## Screening films with (110) faces for a desired maximum atomic spin moment

Calculations with LDA (VWN) in FLEUR MaX-R8.1 are used to find, among 13 films with (110) faces, a crystal with a maximum atomic spin moment of 3.108 μB, within 0.070 μB. The candidates are treated one at a time. The crystal structures used in these calculations had previously been relaxed with PBEsol.

The density of states near the Fermi level of each candidate is known from earlier calculations and is listed in the following table.

```
candidate     crystal structure                    film  DOS within 0.2 eV of the Fermi level (states/eV per atom)
FeNi2Pt(110)               Pmmm                   8.4 Å                                                        1.2
FeCoB(110)                 Fmmm                   7.1 Å                                                        0.8
CoNiPt2(110)               Pmmm                   8.6 Å                                                        1.3
BeCo(110)             CsCl type                  14.5 Å                                                        1.0
FeCu(110)                P4/mmm                   5.2 Å                                                        1.1
FePt(110)                P4/mmm                   9.5 Å                                                        0.9
FeCo3(110)                 Pmmm                   8.0 Å                                                        1.1
FeRu2Pb(110)            Heusler                  11.0 Å                                                        1.1
MnRh(110)                     –  8 Å, Mn at the surface                                                        1.1
MnPd(110)             CsCl type                  17.4 Å                                                        0.5
MnZn(110)             CsCl type                  10.4 Å                                                        0.8
CoNi(110)                P4/mmm                   3.5 Å                                                        1.7
MnRh2Re(110)                  –  8 Å, Re at the surface                                                        1.3
```

Among films with (110) faces, a higher density of states near the Fermi level has generally been found to accompany a smaller maximum atomic spin moment in earlier results. The selection of candidates is guided accordingly. The first candidate is CoNiPt2(110), with a maximum atomic spin moment of 1.941 μB. This value is too low, so a crystal with a lower density of states near the Fermi level is considered next: FePt(110), whose density of states near the Fermi level is 0.9 states/eV per atom. It gives 3.054 μB. With this result, the crystal sought has been found, the target of 3.108 μB having been met after two runs.